Locating a crystal of specified band gap among crystals of space group C2/m

This entry seeks a crystal with a band gap of 4.4 eV, within 0.2 eV, among 13 crystals of space group C2/m. Each candidate is calculated in turn with r2SCAN, using VASP. The crystal structures had previously been relaxed with PBE.

The candidates and their known mean atomic masses are listed here.

```json
[
  {"candidate": "Ta2H", "mean atomic mass (u)": 120.97},
  {"candidate": "Sr2TaInO6", "mean atomic mass (u)": 56.70},
  {"candidate": "CdSnO3", "mean atomic mass (u)": 55.82},
  {"candidate": "Na3In2Cl5", "mean atomic mass (u)": 47.59},
  {"candidate": "Ba2ZrRuO6", "mean atomic mass (u)": 56.29},
  {"candidate": "AlIn2Sb2As", "mean atomic mass (u)": 95.84},
  {"candidate": "Hf2In2O7", "mean atomic mass (u)": 63.51},
  {"candidate": "Mg2Al3GaO8", "mean atomic mass (u)": 23.38},
  {"candidate": "Pb2BiSbS6", "mean atomic mass (u)": 93.75},
  {"candidate": "Se", "mean atomic mass (u)": 78.97},
  {"candidate": "Na2CrInO4", "mean atomic mass (u)": 34.60},
  {"candidate": "MnCoNi6", "mean atomic mass (u)": 58.25},
  {"candidate": "Zr2TiN3", "mean atomic mass (u)": 45.39}
]
```

In earlier results for crystals of space group C2/m, those with a higher mean atomic mass have mostly shown a smaller band gap. The search makes use of this. The first candidate is Na2CrInO4, with a band gap of 2.4 eV. The value lies below the target, so Mg2Al3GaO8, whose mean atomic mass of 23.38 u is lower, is calculated next, giving 4.6 eV. As the value meets the target of 4.4 eV within the tolerance, the search ends with this crystal.